**Determination of the strain along [010] under uniaxial stress at which GaIn3Te3Se (Cm) attains a specified uniaxial stress**

For GaIn3Te3Se (Cm), the strain along [010] under uniaxial stress is to be found at which the uniaxial stress equals 0.590 GPa within 0.060 GPa. Runs are made with PBEsol in VASP. Runs are limited to the following settings: -1.5, -0.75, +0.75 and +1.5 %.

At +0.75 %, a value of 0.295 GPa is obtained.

A value that is too low has been obtained up to this point. Given that more stretching needs more tensile stress, the next run is made at +1.5 %. The result is 0.575 GPa. The target of 0.590 GPa is thus reached within the tolerance, and the search ends here.